# The mean nearest-neighbour distance of Li6AlIn5 (P3m1) as a function of pressure: search for the target value

For Li6AlIn5 (P3m1), the pressure giving a mean nearest-neighbour distance of 2.7822 Å within 0.0080 Å is located with PBE calculations in VASP. The settings available for runs are limited to 0, 2.5, 5 and 10 GPa.

The calculation at 2.5 GPa yields 2.8269 Å.

It is known that pressure usually brings the atoms closer together. With the current value too high, 5 GPa was therefore chosen next, and 2.7817 Å was obtained.

Since the target is reached within the tolerance, the search is complete.

From interpolation between the runs, about 4.97 GPa would give exactly 2.7822 Å.